A search through crystals that contain tin for a wanted density

The question in this part is which of 9 crystals that contain tin has a density of 4.36 g/cm³, within 0.10 g/cm³, where the density is calculated for one candidate at a time with rev-vdW-DF2 in CP2K.

For each candidate, the mean atomic mass is already known, as shown in the table below.

```
candidate  structure  mean atomic mass (u)
LaRhSn3         I4mm                119.59
NbSnS4         P-6m2                 56.64
SnS2            R-3m                 60.94
SnSeS         P6_3mc                 76.58
PdSn            Pnma                112.56
SnSe          P4/nmm                 98.84
Si2SnC          Fmm2                 46.72
ZnSnAsP         Pmm2                 72.50
GeSn2Se6       P-31m                 87.10
```

Previous results for crystals that contain tin reveal a tendency for a higher mean atomic mass to accompany a higher density, and the candidates were chosen with this in mind.

The first calculation was done for ZnSnAsP, and the result is 4.84 g/cm³. Since the result is too high, I chose a crystal with a lower mean atomic mass next, namely SnS2 (60.94 u), and it gives 4.35 g/cm³. That is within the tolerance, which identifies this crystal as the one being searched for.